### Finding the pressure that gives V2AlC (P6_3/mmc) a chosen lattice parameter c

At which pressure does the lattice parameter c of V2AlC (P6_3/mmc) come to 12.792 Å? The tolerance is 0.010 Å. To answer this, I ran LDA calculations in VASP. The calculations can only be done at 0, 3, 6, 9 and 12 GPa.

The first run, at 0 GPa, gives 12.919 Å. So far the result is too high. Since pressure usually shortens the lattice parameters, the next setting should be 6 GPa. The run with 6 GPa gives 12.797 Å. This value is close enough to 12.792 Å. No further runs are needed.